Among 13 crystals that contain tin, the search is for a crystal with an effective hole mass of 1.387 mₑ, allowing 0.080 mₑ. Each candidate's effective hole mass is computed in turn with PBE in FLEUR MaX-R8.1. Previous calculations have established the band gap of all the candidates, which are summarised in the table below.

| candidate | structure | band gap (eV) |
|---|---|---|
| SnPb3Te4 | P4/mmm | 0.429 |
| GeSnC2 | P6_3mc | 1.214 |
| RbSnBr3 | cubic perovskite | 0.615 |
| SiSn | zinc blende | 0.391 |
| SnSiO3 | cubic perovskite | 0.831 |
| BeCdSn2P4 | I-4 | 0.721 |
| SiGeSn2C4 | P3m1 | 1.235 |
| SnSiO4 | Cmmm | 1.801 |
| Mg4SnN4 | P-43m | 0.513 |
| SrSnO3 | Pnma | 1.759 |
| RbSnCl3 | cubic perovskite | 0.930 |
| SiSn3C4 | P-43m | 1.597 |
| Si2GeSnO8 | Cmmm | 2.171 |

In crystals that contain tin, as earlier calculations show, a larger band gap mostly coincides with a larger effective hole mass. The search takes this tendency as its guide. The first candidate is RbSnBr3, whose effective hole mass comes out as 0.064 mₑ. The last result lies below the target, which points to a crystal with a larger band gap. SiSn3C4, at 1.597 eV, produces 0.513 mₑ. Since the value is too low, the next candidate should have a larger band gap. Si2GeSnO8, with 2.171 eV, gives 1.363 mₑ. The result identifies this crystal as the one sought, which concludes the search.